# Search over strain along [001] under uniaxial stress for the target volume per atom of SiO2 (rutile)

For SiO2 (rutile), we vary the strain along [001] under uniaxial stress and calculate the volume per atom with PBEsol in Quantum ESPRESSO 7.5 until it meets 7.884 Å³, within 0.010 Å³. Only the settings 0, +1.5, +3 and +4.5 % are available for runs.

The search begins at 0 %, with a result of 7.864 Å³. Because stretching a crystal usually gives it more volume, a result that is too low points to +1.5 % as the next setting. That run gives 7.912 Å³. Between 0 % and +1.5 % there is no further setting, and the target of 7.884 Å³ sits between their results. Neither is within the tolerance. The search reports 0 % as the closest, at 7.864 Å³, and estimates by a straight line that the target lies near +0.6 %.